**Among crystals that contain arsenic: finding a crystal with a given volume per atom**

The question was which of 15 crystals that contain arsenic had a volume per atom of 20.97 Å³, within 0.40 Å³. We calculated the volume per atom one candidate at a time, with PBE+U in VASP 6.6.1.

For each candidate, the mean atomic mass was known in advance. The table gives it.

\begin{tabular}{lrr}
\hline
candidate & structure & mean atomic mass (u) \\
\hline
Mg2CrAs2O9 & Iba2 & 28 \\
KNiAs3O9 & P-6c2 & 33 \\
CoAgAsO4 & P2\_1/c & 44 \\
Mg2MnAs2O8 & P2\_1/c & 29 \\
VAsO4F & C2/c & 30 \\
CoAgAs2O7 & P2\_1 & 39 \\
Gd3Pd2SiAs2 & Cmcm & 108 \\
LiNiAsO4 & Pnma & 29 \\
Ca2CoAsO6 & C2/m & 31 \\
CaNi2As2O8 & R-3 & 33 \\
Mg2NiAs2O8 & P2\_1/c & 30 \\
BaCo2As2O8 & R-3 & 41 \\
NiCuAsO4 & P2\_1/c & 37 \\
Ca2VAsO6 & Cmc2\_1 & 30 \\
Gd3Au3As4 & I-43d & 136 \\
\hline
\end{tabular}

Earlier results for crystals that contain arsenic showed a pattern. Those with a higher mean atomic mass mostly had a larger volume per atom. This guided the choice.

A first calculation on CoAgAsO4 gave a volume per atom of 15.82 Å³. That was too low. So a crystal with a higher mean atomic mass came next: Gd3Pd2SiAs2, with 108 u. It gave 21.09 Å³. This crystal met the target of 20.97 Å³. The search ended.